## In-plane stress of Cd2SeS (P-4m2) as a function of biaxial strain in the (001) plane

The target is an in-plane stress of −2.6 GPa ± 0.3 GPa for Cd2SeS (P-4m2). The required biaxial strain in the (001) plane is found from Stillinger-Weber runs in LAMMPS. Calculations are available only at -3, -1.5, +1.5 and +3 %.

A first calculation at +3 % yields 2.9 GPa. With the value too high, the next step follows from physics: more stretching needs more tensile stress. Hence −1.5 %, giving −1.7 GPa. From a straight line through the last two points, the target lies near −2.4 %. The run at −3 %, closest to it, yields −3.4 GPa. The search ends without a match. The target of −2.6 GPa falls between the results for −3 % and −1.5 %, adjacent settings, yet neither is within tolerance. The nearest is −3 % (−3.4 GPa). Interpolating linearly, the target would be reached at about −2.3 %.